Which biaxial strain in its plane brings the ionisation energy of WMoTe4 (single layer) to 4.78 eV, within 0.01 eV? Calculations with PBE in GPAW 26.7.0 with local orbitals can answer this. No settings other than -2.4, -1.2, 0, +1.2 and +2.4 % can be used for the runs.

At 0 %, the calculation gives 4.66 eV. The value is below the target. Since one point does not indicate the direction, I tried +2.4 % next, which gave 4.78 eV. The result is within the tolerance, which ends the search after two runs.